Among crystals that contain nitrogen, a crystal with a given mean nearest-neighbour distance

Here 13 crystals that contain nitrogen are searched for a mean nearest-neighbour distance of 2.3108 Å, within 0.0200 Å, with one candidate at a time calculated by SevenNet-l3i5 in SevenNet 0.13.0. The table below lists the mean atomic mass, already known, for each candidate.

| candidate | structure | mean atomic mass (u) |
|---|---|---|
| AlGa2BAs2N2 | Pm | 44.4 |
| Hf2CrN3 | P-3m1 | 75.2 |
| Ge2N2O | Imm2 | 37.9 |
| ZrHfTaN3 | P3m1 | 82.1 |
| HfNbCrN3 | P3m1 | 60.9 |
| Cu4HN | P-43m | 44.9 |
| VMoN2 | P4/mmm | 43.7 |
| Hf4C3N | Pm-3m | 95.5 |
| ZrHfN | Pmn2_1 | 94.6 |
| Hf2TiN3 | P-3m1 | 74.5 |
| Ga3AlN4 | P3m1 | 36.5 |
| HfNb2Mo2N5 | I4mm | 62.6 |
| AlGaAsN | P3m1 | 46.4 |

For crystals that contain nitrogen, earlier results indicate that the mean nearest-neighbour distance is mostly larger where the mean atomic mass is higher. The search uses this as a guide. Calculated first, VMoN2 gives 2.1109 Å. That is too low, so a crystal with a higher mean atomic mass comes next: HfNbCrN3, whose mean atomic mass is 60.9 u. It gives 2.1313 Å. Since the result is too low, the next candidate has a higher mean atomic mass. This is ZrHfTaN3, at 82.1 u, and it gives 2.2209 Å. The value falls short, so the choice falls on a higher mean atomic mass: ZrHfN (94.6 u) yields 2.2480 Å. Too low a result calls for a higher mean atomic mass, and Hf4C3N, with 95.5 u, gives 2.3088 Å. The crystal thus meets the target within the tolerance, and the search ended.